Target: an effective electron mass of 0.28 mₑ, within 0.02 mₑ, among 12 crystals of space group R3m. Calculations are GLLB-SC in GPAW, one candidate per run. Geometries: relaxed earlier with PBE, then kept fixed for these calculations.

Here is the band gap of each candidate, as known from earlier work:

| candidate | band gap (eV) |
|---|---|
| SrTiSnPbO6 | 5.0 |
| HgPbS2 | 1.4 |
| K4BeAsP | 3.2 |
| Mg2PBr | 2.1 |
| MgHgS2 | 1.8 |
| KBrO3 | 6.1 |
| Tl3SbTe3 | 1.3 |
| TiSnPb2O6 | 4.2 |
| Zn3Be2Te3Se2 | 1.4 |
| Sr2IBrCl2 | 7.7 |
| ZnCdTe2 | 1.2 |
| ZnPbS2 | 2.0 |

For crystals of space group R3m, earlier results suggest that when the band gap is larger, the effective electron mass is mostly larger as well. That guides my next pick.

Candidate 1 is HgPbS2. Result: 0.24 mₑ. That falls short, so I went to a larger band gap with MgHgS2 (1.8 eV): 0.16 mₑ. The result for MgHgS2 moved away from the target, against the rule of thumb, so the band gap is not all that counts. To bring the value up I chose K4BeAsP, whose band gap of 3.2 eV is larger. Its result is 0.36 mₑ. By a straight line through the last two points, the target lies at a band gap of about 2.6 eV. Of the candidates left, Mg2PBr is closest with 2.1 eV. It gives 0.29 mₑ. This is within tolerance, so the search ends here after four runs.